For TaWSe3S (P3m1), I searched for the biaxial strain in the (0001) plane that gives a volume per atom of 20.57 Å³ within 0.05 Å³, using calculations with PBE+D3(BJ) in VASP 6.6.1. My calculations are limited to the settings 0, +0.75, +1.5 and +2.25 %.

The first calculation was at 0 %, and the result was 19.94 Å³. The value so far was too low. Since stretching a crystal usually gives it more volume, I moved to +0.75 %, which gave 20.20 Å³. A straight line through the last two runs reaches the target at about +1.82 %. The nearest setting I could use was +1.5 %, and it gave 20.45 Å³. I had moved in the right direction but was still short of the target, so my next run was at +2.25 %, further along. The result was 20.71 Å³. I found no setting that works. The neighbouring settings +1.5 % and +2.25 % give results on either side of 20.57 Å³, yet both are outside the tolerance. Of the two, +1.5 % comes closest with 20.45 Å³, and a linear estimate puts the target at about +1.85 %.